Here I look among 14 crystals that contain silicon for one with an effective hole mass of 2.1 mₑ within 0.1 mₑ, calculating each candidate in turn with PBE in CP2K. All structures were first relaxed with PBEsol, and I used them as they were. From earlier calculations, the candidates have the following band gaps.

| candidate | band gap (eV) |
|---|---|
| SnSiO4 (P-3m1) | 1.567 |
| Si7SnC8 (P3m1) | 0.988 |
| Hf3Si2GeSn2O16 (Pmm2) | 2.120 |
| Zr2SiSnO8 (Cmm2) | 2.780 |
| YInSi2O7 (C2) | 3.716 |
| SiGeO4 (Pc) | 4.192 |
| Ti2SiPbO8 (P3m1) | 1.866 |
| Si2As2O (Cmc2_1) | 1.103 |
| Hf2Si3PbN8 (C2) | 1.570 |
| SiPbC2 (P3m1) | 0.771 |
| Si2GeSnO8 (Pm) | 2.168 |
| Si5Ge (Pm) | 0.620 |
| TiSi2O6 (C2) | 4.289 |
| Si9Sn (Imm2) | 0.297 |

Among crystals that contain silicon, a larger band gap has mostly gone with a larger effective hole mass in earlier results, and this guides my choice.

For Si9Sn, my first candidate, I obtain 0.3 mₑ. To bring the value up I need a larger band gap, so I calculate Zr2SiSnO8 (2.780 eV) and find 2.1 mₑ. The result is within the tolerance, so this is the crystal I wanted.